**Selecting one of the films with (100) faces by its surface energy**

Which of 11 films with (100) faces has a surface energy of 0.64 J/m², within 0.01 J/m²? To answer this, I calculated the surface energy of one candidate after another with SevenNet-l3i5+D3(BJ) in SevenNet. Earlier calculations provide the mean nearest-neighbour distance for each candidate, as listed in the following table.

\begin{tabular}{lrrr}
\hline
candidate & crystal structure & film & mean nearest-neighbour distance (Å) \\
\hline
AlIn2SbAs2(100) & Imm2 & 6.4 Å & 2.60 \\
LaCuSeO(100) & P4/nmm & 4.0 Å & 2.36 \\
Al2O3(100) & Pbcn & 10.6 Å & 1.84 \\
MgPbO2(100) & P4/nmm & 8.0 Å & 2.08 \\
YClO(100) & P4/nmm & 7.8 Å & 2.41 \\
GaInSbAs(100) & Pmm2 & 10.9 Å & 2.59 \\
LaClO(100) & P4/nmm & 8.3 Å & 2.55 \\
NaZnP(100) & P4/nmm & 6.0 Å & 2.57 \\
Mg3Se2S(100) & I-4m2 & 8.3 Å & 2.47 \\
MgZnF4(100) & Cmmm & 13.4 Å & 1.99 \\
BaScIO2(100) & Cmcm & 6.0 Å & 2.39 \\
\hline
\end{tabular}

Among films with (100) faces, a larger mean nearest-neighbour distance has mostly gone with a lower surface energy in earlier results, and I chose candidates accordingly. For the first candidate, Al2O3(100), the calculation gives 1.81 J/m². Because this is too high, I picked AlIn2SbAs2(100) next, with a larger mean nearest-neighbour distance (2.60 Å). The calculation yields 0.64 J/m². The search therefore ends here, with this crystal as the one sought.